**Searching point defects in crystals that contain niobium for a target change in volume per atom**

The question here is which of the 11 point defects in crystals that contain niobium comes to a change in volume per atom of 5.543 %, to within 0.100 %. Calculations are done one candidate at a time, with r2SCAN+D3(BJ)-ATM in the unnamed code.

For each candidate, the distance to the site's neighbours is already known from earlier calculations and is given here.

\begin{tabular}{lrrr}
\hline
candidate & crystal structure & defect & mean distance to neighbours (Å) \\
\hline
NbAlO4 & C2/m & S-doped, cell of 48 atoms & 2.1955 \\
KNbO3 & P4mm & Cl-doped, cell of 40 atoms & 2.4571 \\
HfNb3O6 & R-3 & La-doped, cell of 40 atoms & 2.3389 \\
NbC & rock salt & P-doped, cell of 54 atoms & 2.4159 \\
NbPS4 & I-4 & Mo-doped, cell of 48 atoms & 2.2879 \\
LiNbO3 & R-3 & Sn-doped, cell of 40 atoms & 2.0682 \\
Mg3Nb6O11 & P-3m1 & Mo-doped, cell of 40 atoms & 2.1314 \\
NbWSi2C4 & P3m1 & B-doped, cell of 32 atoms & 2.0899 \\
K2TaNbO6 & P4/mmm & W-doped, cell of 40 atoms & 1.9387 \\
NbS2 & CdI2 type & N-doped, cell of 27 atoms & 1.9999 \\
HfNbCN & R3m & 7.69\% Zr & 2.2823 \\
\hline
\end{tabular}

Earlier results for point defects in crystals that contain niobium show that those with a larger distance to the site's neighbours mostly have a larger change in volume per atom, and this guided the choice of candidates. Starting with HfNbCN with 7.69% Zr, the calculated change in volume per atom is 0.129 %. The value is below the target, so Cl-doped KNbO3 is chosen for its larger distance to the site's neighbours of 2.4571 Å. Its result is 5.489 %. Cl-doped KNbO3 gives 5.489 % and so meets the target. In all, two runs were needed.